## A crystal with a chosen ionisation energy among films that contain tin

I ask which of 9 films that contain tin has an ionisation energy of 5.362 eV, within 0.100 eV, and calculate the ionisation energy for one candidate at a time with PBE in the unnamed plane-wave code. The band gap of each candidate is known from earlier calculations and is listed below.

| candidate | crystal structure | film | band gap (eV) |
|---|---|---|---|
| RbTlSnF6(11-20) | P3m1 | 12.4 Å | 4.9 |
| SiGeSn(010) | Cm | 4.2 Å, H-capped | 1.8 |
| GeSnO4(010) | Cmmm | 6.6 Å | 1.3 |
| CdSn2O3(100) | C2/m | 4.6 Å | 1.0 |
| SnSeS(110) | Imma | 8.1 Å | 0.7 |
| SnO2(100) | P4_2/nmc | 7.2 Å | 0.4 |
| GeSn3(11-20) | P3m1 | 4.5 Å, H-capped | 2.1 |
| SiSn(010) | Amm2 | 10.7 Å, H-capped | 0.1 |
| SnPb2Te2Se(10-10) | P-3m1 | 11.8 Å | 0.4 |

For films that contain tin, earlier results show that a higher ionisation energy mostly comes with a larger band gap. This guides my choice among the candidates. CdSn2O3(100) comes first and gives 4.398 eV. To bring the value up I take GeSn3(11-20), whose band gap of 2.1 eV is larger. It yields 5.306 eV. So this is the crystal the search was meant to find.